The aim was to find the strain along [100] under uniaxial stress at which the volume per atom of Zr2HfTaSe8 (P2/m) reached 24.53 Å³, within 0.02 Å³. Each run was an r2SCAN+D3(BJ) calculation in VASP. Only 0, +0.8, +1.6 and +2.4 % were available as settings for the runs.

The first run, at 0 %, gave 24.41 Å³. At this point the result was too low. It is known that stretching a crystal usually gives it more volume, so the search moved to +0.8 %. This gave 24.53 Å³. Since this lay within the tolerance, the search was complete.